This search looks for the biaxial strain in the (100) plane at which the minimum direct gap of PbZrO3 (P4mm) comes to 2.68 eV, within 0.01 eV. Each run uses PBE in SIESTA. Only the values -1.5, -0.75, 0, +0.75 and +1.5 % can be sampled in the calculations.

A first run at 0 % yields 2.63 eV. The result is below the target. A single run cannot show the direction, so the next run is at -1.5 %. It gives 2.56 eV.

A straight line through the last two runs reaches the target at about +1.07 %. The nearest available setting is +0.75 %, which gives 2.66 eV. The last two runs, joined by a straight line, point to about +1.20 %. At +1.5 %, the nearest available setting, the result is 2.68 eV. This result lies close enough to the target of 2.68 eV. The search stops after four runs.

All runs described above are listed below in the order they were made.

```
strain (%)  minimum direct gap (eV)
0                              2.63
-1.5                           2.56
0.75                           2.66
1.5                            2.68
```